Which of 11 crystals of space group P-3m1 that contain silver has a bulk modulus of 71.2 GPa, within 2.0 GPa? The bulk modulus is calculated with PET-MAD-S 1.6 in UPET 0.3.1, one candidate at a time.

Known values of the formation energy, from earlier calculations:

| candidate | formation energy (eV/atom) |
|---|---|
| InAg2Au | 0.00 |
| Ag3Bi2AsSe6 | -0.23 |
| CaAg2S2 | -1.06 |
| K2AgBr3 | -1.56 |
| Ga2Ag9Sn | 0.04 |
| CdAg2Au | -0.04 |
| MgCd2Ag3 | -0.12 |
| Li5AgCl6 | -1.84 |
| ScAg3Bi2Se6 | -0.63 |
| Ba2Ag2BiAs | -0.86 |
| KAgI2 | -1.08 |

In earlier results for crystals of space group P-3m1 that contain silver, formation energy and bulk modulus mostly rise together. A candidate with a higher formation energy is therefore expected to have a higher bulk modulus.

For Ag3Bi2AsSe6, the first candidate, the bulk modulus comes out as 60.3 GPa. Below the target. Ga2Ag9Sn has a higher formation energy, 0.04 eV/atom, and gives 75.3 GPa. A straight line through the last two results puts the target at a formation energy of about -0.03 eV/atom. CdAg2Au comes nearest among those left, at -0.04 eV/atom, and gives 90.3 GPa. The result of CdAg2Au is further from the target, not closer. So more than the formation energy is at work. The search goes on. Since the value is too high, MgCd2Ag3 is tried next for its lower formation energy of -0.12 eV/atom. It gives 71.0 GPa. A match. Search finished after four runs.